The aim is to find, among 12 crystals of space group P6/mmm, one with a c-axis product of resistivity and mean free path of 18.36 ×10⁻¹⁶ Ω m², within 0.80 ×10⁻¹⁶ Ω m². Candidates are calculated one after another with r2SCAN in VASP.

For each candidate, the Fermi velocity is already known from previous calculations. The table lists these values.

```json
[
  {"candidate": "TaC2", "mean Fermi velocity (×10⁵ m/s)": 7.95},
  {"candidate": "AlP2", "mean Fermi velocity (×10⁵ m/s)": 12.66},
  {"candidate": "TaP2", "mean Fermi velocity (×10⁵ m/s)": 7.53},
  {"candidate": "LaGa2", "mean Fermi velocity (×10⁵ m/s)": 5.22},
  {"candidate": "NbP2", "mean Fermi velocity (×10⁵ m/s)": 6.83},
  {"candidate": "YB2", "mean Fermi velocity (×10⁵ m/s)": 6.51},
  {"candidate": "SrSi2", "mean Fermi velocity (×10⁵ m/s)": 6.65},
  {"candidate": "LaCu2", "mean Fermi velocity (×10⁵ m/s)": 5.62},
  {"candidate": "MgB2", "mean Fermi velocity (×10⁵ m/s)": 8.77},
  {"candidate": "ZrP2", "mean Fermi velocity (×10⁵ m/s)": 7.79},
  {"candidate": "MoB2", "mean Fermi velocity (×10⁵ m/s)": 6.73},
  {"candidate": "LaRu2", "mean Fermi velocity (×10⁵ m/s)": 3.49}
]
```

The search relies on a trend seen in earlier results for crystals of space group P6/mmm. Those with a higher Fermi velocity mostly have a smaller c-axis product of resistivity and mean free path.

First comes TaC2, with a c-axis product of resistivity and mean free path of 4.44 ×10⁻¹⁶ Ω m². Too low. The search moves to a lower Fermi velocity and takes LaGa2 (5.22 ×10⁵ m/s). Its result is 24.20 ×10⁻¹⁶ Ω m². By a linear estimate from the last two results, the target lies near a Fermi velocity of 6.03 ×10⁵ m/s. The closest candidate left is LaCu2 (5.62 ×10⁵ m/s). It gives 15.64 ×10⁻¹⁶ Ω m². No match was found. Judging by the results so far and the rule behind the search, the Fermi velocity of the wanted crystal should lie between 5.22 ×10⁵ m/s and 5.62 ×10⁵ m/s. No candidate left to try has a Fermi velocity in that interval. The closest was LaCu2, at 15.64 ×10⁻¹⁶ Ω m².